# Searching among crystals that contain gallium for a crystal with a chosen band gap

Which of 9 crystals that contain gallium has a band gap of 5.2 eV, to within 0.2 eV? The band gap is calculated for one candidate after another with AM05 in VASP 6.6.1. The crystal structures used here had been relaxed beforehand with PBEsol. Below, each candidate is listed with its known mean atomic mass.

| candidate | structure | mean atomic mass (u) |
|---|---|---|
| Y3Ga2InN6 | P3m1 | 50.4 |
| Ga4InSb3As2 | R3m | 90.9 |
| Al2GaF9 | P4/mmm | 24.6 |
| ScGa2In3N6 | Cm | 51.1 |
| Y2AlGaN4 | Cmmm | 41.3 |
| GaF3 | R-3c | 31.7 |
| Ga2Cu2Te3S | C2 | 85.2 |
| Sc3Ga2InN6 | P3m1 | 39.4 |
| Al2GaN3 | P6_3mc | 27.6 |

For crystals that contain gallium, earlier results indicate that band gap mostly falls where mean atomic mass is higher. The search uses this to pick candidates.

The search begins with Ga4InSb3As2, which gives 0.0 eV. The value lies below the target. A candidate with a lower mean atomic mass is needed. Al2GaN3, at 27.6 u, gives 3.2 eV. Too low. Next is Al2GaF9, whose mean atomic mass of 24.6 u is lower, with a result of 5.1 eV. This crystal is the one that was looked for, and the search ends here.